Which of the crystals that contain niobium has the wanted formation energy

Among 10 crystals that contain niobium, the aim is one with a formation energy of -1.42 eV/atom, within 0.08 eV/atom. Candidates are calculated one after another with PBE in CP2K.

The candidates and their known mean atomic masses are as follows.

```
candidate   structure  mean atomic mass (u)
TiNbVCo9         P4mm                    60
Sr2NbGaO6       Fm-3m                    43
NbMo3            Cmmm                    95
NbInO4         Cmc2_1                    45
NbMoCN           Pmm2                    54
Ta3Nb3P4N2         C2                    81
ZrNb3Si4         Pmm2                    60
Ta2NbN3         P-62m                    83
TaNb3As4P4         Cm                    74
LuHfNbAl         Pmm2                   118
```

Earlier results for crystals that contain niobium show that those with a higher mean atomic mass mostly have a higher formation energy. I used this to choose the candidates. For TaNb3As4P4, the first candidate, the result is -0.61 eV/atom. That is too high, so the next candidate has a lower mean atomic mass: NbMoCN, at 54 u. It gives -0.61 eV/atom. The result is above the target, so I took Sr2NbGaO6, with a lower mean atomic mass of 43 u. It gives -2.67 eV/atom. The last two results give a linear estimate of about 50 u for the mean atomic mass. Among the remaining candidates, NbInO4 is nearest at 45 u. It gives -2.10 eV/atom. The search is done and did not find the crystal. Judging from the rule and the four runs made, it should have a mean atomic mass between 45 u and 54 u, and none of the candidates not yet tried lies between those values. Of what was computed, NbInO4 came closest at -2.10 eV/atom.